## Effect of thickness of a film with (010) faces on the work function of TaNb2N3 (Amm2)

The target is a work function of 4.228 eV for TaNb2N3 (Amm2), within 0.010 eV. To find the thickness of a film with (010) faces that gives it, runs with PBEsol in VASP 6.6.1 were made. For this search, the permitted settings are 4.4, 5.9, 7.3 and 8.8 Å and no others.

A first run at 8.8 Å results in 4.257 eV. Because the opening run already used the outermost setting and came out too high, the search could move in one direction only. The next run used 5.9 Å, with the result 4.184 eV. The results at 5.9 Å and 8.8 Å lie on either side of the target. The run at 7.3 Å in between yields 4.232 eV. The target of 4.228 eV is met within the tolerance, and no further runs are needed.